### Crystals of space group P3m1 screened for a target elastic constant C12

Task: among 9 crystals of space group P3m1, find one with an elastic constant C12 of 114 GPa ± 6 GPa. Candidates are calculated one by one with SevenNet-l3i5 in SevenNet 0.13.0.

From earlier calculations, the mean nearest-neighbour distance is available for every candidate. These values are tabulated below.

| candidate | mean nearest-neighbour distance (Å) |
|---|---|
| Cu2BrCl | 2.36 |
| Ti3V3Al2C4 | 2.17 |
| TiTaN2 | 1.97 |
| VGaC2 | 1.96 |
| Cu9AuSn2 | 2.60 |
| Zn2CdHg3S6 | 2.48 |
| GaCuO2 | 1.91 |
| AlGa4InSb6 | 2.71 |
| MnZnO2 | 2.03 |

The selection was guided by earlier results for crystals of space group P3m1, according to which those with a larger mean nearest-neighbour distance mostly have a lower elastic constant C12.

For Cu2BrCl, taken first, the elastic constant C12 is found to be 42 GPa. The value falls short of the target. A smaller mean nearest-neighbour distance is chosen, that of TiTaN2 (1.97 Å), giving 180 GPa. The target corresponds, by a straight line through the two latest results, to a mean nearest-neighbour distance of about 2.16 Å. Ti3V3Al2C4 is closest at 2.17 Å. It gives 110 GPa. With this result the search ends, since this crystal is the one being looked for.